Selection among crystals that contain boron by minimum direct gap

Problem: which of 9 crystals that contain boron has a minimum direct gap of 1.115 eV within 0.200 eV? The minimum direct gap is calculated one candidate at a time with PBEsol in GPAW. The volume per atom of each candidate is known from earlier calculations and is listed below.

```
candidate                volume per atom (Å³)
Al2BP3 (I-4m2)                          17.30
YBO3 (cubic perovskite)                  8.14
GaB2As3 (Cmc2_1)                        16.22
CsBSe3 (P2_1/c)                         28.08
NbBO4 (I4_1/amd)                         8.80
B3AsO6 (C2)                             10.92
B6As (R-3m)                              9.16
BN (wurtzite)                            5.87
InBSbP (P3m1)                           21.35
```

The choice is guided by earlier results for crystals that contain boron, in which a larger volume per atom was mostly accompanied by a smaller minimum direct gap.

YBO3 is calculated first. Its minimum direct gap is 3.743 eV. The value is above the target, which calls for a larger volume per atom. GaB2As3, at 16.22 Å³, gives 1.246 eV. With this result the crystal matches the target of 1.115 eV within the tolerance, and the search stops.